# Choice of biaxial strain in the (0001) plane for a target band gap of W4SeS7 (P3m1)

The aim is to find the biaxial strain in the (0001) plane at which the band gap of W4SeS7 (P3m1) reaches 0.918 eV, within 0.030 eV. Calculations with r2SCAN+rVV10 in the unnamed code are used. Only the settings 0, +0.8, +1.6 and +2.4 % are accessible to the calculations.

The first run, at +0.8 %, gives 0.732 eV.
Since the value is too low and one point gives no direction, +1.6 % is tried next, giving 0.558 eV.
A linear estimate from the last two runs gives about −0.06 %. The closest setting available is 0 %, which yields 0.919 eV.
The result meets the target of 0.918 eV within tolerance, so the search stops here, after three runs.